Goal: find which of 14 crystals that contain arsenic has a Young's modulus of 83 GPa, within 3 GPa. We calculate the Young's modulus one candidate at a time with MACE-MPA-0+D3(BJ) in MACE 0.3.16. For a start, here is the formation energy of each candidate from earlier calculations.

| candidate | structure | formation energy (eV/atom) |
|---|---|---|
| Al3SbAs2 | Pm | −0.2902 |
| Al3AsP2 | P3m1 | −0.5276 |
| Be2SiGeAsP3 | P1 | −0.2888 |
| AlGa5Sb4As2 | C2 | −0.1705 |
| Y2AsPO8 | I-4m2 | −2.9316 |
| Y4As2O3 | P-6m2 | −2.4043 |
| Al3In3Sb5As | Pmm2 | −0.0872 |
| Al2In3As5 | Cm | −0.2624 |
| Al4GaAs5 | Imm2 | −0.4050 |
| In6SbAsP4 | Cm | −0.1506 |
| Bi4As2Se3 | P-3m1 | −0.2277 |
| Al4As3P | Pmm2 | −0.4620 |
| AlAs | zinc blende | −0.4263 |
| Ga6As5N | P31m | −0.2783 |

Among crystals that contain arsenic, a higher formation energy mostly goes with a lower Young's modulus in earlier results. We use that to guide the choice.

First candidate: Al3AsP2, with a Young's modulus of 106 GPa. Too high, so we chose Al3In3Sb5As, with a higher formation energy of −0.0872 eV/atom. It gives 56 GPa. A straight line through the last two results puts the target at a formation energy of about −0.3250 eV/atom. Of those left, Al3SbAs2 (−0.2902 eV/atom) is closest, and it gives 81 GPa. This is the crystal we were looking for, found after three runs.